This section searches 13 crystals of space group P6_3/mmc for a mean nearest-neighbour distance of 3.11 Å, with a tolerance of 0.03 Å. The mean nearest-neighbour distance is calculated for each candidate in turn, with PBEsol in Quantum ESPRESSO.

Already available for all candidates is the mean atomic mass, listed here:

```
candidate  mean atomic mass (u)
AgBC                      43.56
CsCuCl3                   60.56
TiSi                      37.98
BeReN2                    55.81
Ta2PC                    101.22
Co                        58.93
Au2Pt                    196.34
PbTe                     167.40
MgB                       17.56
BaHCl                     57.93
NaB                       16.90
BaMoS3                    65.89
LiTaTe2                  110.77
```

Earlier results for crystals of space group P6_3/mmc show that those with a higher mean atomic mass mostly have a larger mean nearest-neighbour distance. This guides the choice of the next candidate.

The calculation for BeReN2, the first candidate, gives 1.98 Å.

That is too low, so a crystal with a higher mean atomic mass comes next: PbTe, whose mean atomic mass is 167.40 u. It gives 3.13 Å.

This is the crystal the search was looking for, found after two runs.